This section describes a search for the biaxial strain in the (001) plane that brings the c-axis phonon-limited resistivity at 300 K of AlNi (CsCl type) to 5.35 μΩ cm, within a tolerance of 0.04 μΩ cm. All runs used PBEsol in the unnamed plane-wave code. The setting can take only the values -1.5, -0.75, +0.75 and +1.5 %, and no other values were available for the calculations.

At +1.5 %, the first calculation yields 6.10 μΩ cm. Because the first run was made at an extreme setting and its value came out too high, the search can move in one direction only. With +0.75 %, the result is 5.78 μΩ cm. A straight line through the last two runs reaches the target at about −0.26 %. The nearest available setting is −0.75 %, which gives 5.32 μΩ cm. This is within the tolerance, so the search is complete.